## A target Debye temperature among crystals that contain copper

We are looking for a crystal among 12 crystals that contain copper whose Debye temperature is 177.41 K to within 8.00 K. The Debye temperature is calculated for one candidate after another, using PET-MAD-S 1.6 in UPET.

The table below gives the known mean atomic mass of each candidate.

| candidate | structure | mean atomic mass (u) |
|---|---|---|
| TiCu2WO6 | R-3 | 45.48 |
| CuPbPF | P4/mmm | 80.18 |
| Cu5Mo | P6_322 | 68.95 |
| InCu2Au2Sn | I4mm | 125.76 |
| Zn4In2CuAgSe8 | Amm2 | 80.90 |
| AlCuSeS | Pmm2 | 50.39 |
| CuTe | zinc blende | 95.57 |
| InCu4Sn | F-43m | 81.29 |
| SrCuAgSi | R3m | 71.78 |
| CuAu3Bi4 | P2/m | 186.30 |
| BaCuTe2 | P4/nmm | 114.02 |
| CuInS2 | P-4m2 | 60.62 |

For crystals that contain copper, earlier results show that the mean atomic mass and the Debye temperature mostly move in opposite directions, so that a higher mean atomic mass goes with a lower Debye temperature. We used this trend to pick the next candidate.

First we calculate AlCuSeS, which gives 337.13 K.

The result is above the target. Following the rule of thumb, we turn to a higher mean atomic mass and try BaCuTe2 (114.02 u), which gives 151.47 K.

The last two results define a straight line, which meets the target at a mean atomic mass of about 105.13 u. Of the remaining candidates, CuTe with 95.57 u is nearest to this, and it gives 175.20 K.

With this result the crystal meets the requirement, and the search stops.